Which of these 10 films with (100) faces has an ionisation energy of 5.31 eV, within 0.10 eV? We calculate the ionisation energy for one candidate at a time, using r2SCAN in the unnamed plane-wave code.

Earlier calculations give us the mean nearest-neighbour distance of every candidate, listed here:

| candidate | crystal structure | film | mean nearest-neighbour distance (Å) |
|---|---|---|---|
| NbGaO4(100) | I-4m2 | 3.8 Å | 1.88 |
| Zn4CdTe4Se(100) | Imm2 | 6.4 Å | 2.55 |
| Ga2O3(100) | Pbcn | 14.7 Å | 1.91 |
| SiGeO4(100) | C2/m | 4.4 Å | 1.76 |
| Ba2CdAs2(100) | Cmc2_1 | 6.8 Å | 2.86 |
| Sr2Ca2BiSbO(100) | I4mm | 4.8 Å | 2.70 |
| ZrO2(100) | P4_2/nmc | 9.0 Å | 2.06 |
| Cd4HgTe4Se(100) | Imm2 | 9.1 Å | 2.72 |
| Ga2In3As5(100) | Imm2 | 8.4 Å | 2.51 |
| SrTiO3(100) | I4/mcm | 5.6 Å | 1.96 |

We can use a trend seen in earlier results for films with (100) faces. Those with a larger mean nearest-neighbour distance mostly have a lower ionisation energy, which tells us where to look.

The first candidate is Ga2In3As5(100), which gives 5.19 eV. We are below the target, which points to a smaller mean nearest-neighbour distance. The next candidate is ZrO2(100), with a mean nearest-neighbour distance of 2.06 Å, and it gives 5.34 eV. This crystal matches the target of 5.31 eV, so we are done after two runs.